**The minimum direct gap of CsPbCl3 (cubic perovskite) as a function of biaxial strain in the (001) plane, with a search for a target value**

At which biaxial strain in the (001) plane does the minimum direct gap of CsPbCl3 (cubic perovskite) reach 1.988 eV, within 0.008 eV? I answer this with LDA calculations in GPAW. The calculations start from structures previously relaxed with PBE. My calculations cover -1.6, -0.8, 0, +0.8 and +1.6 % and nothing else.

I start at 0 %, which gives 1.941 eV.

Too low so far. Since a single run does not fix the direction, I run at +0.8 % as well and get 1.963 eV.

A linear estimate from the last two runs puts the target near +1.71 %, so I run at +1.6 %, the closest available setting. It gives 1.983 eV.

This falls within the tolerance, so I ended the search.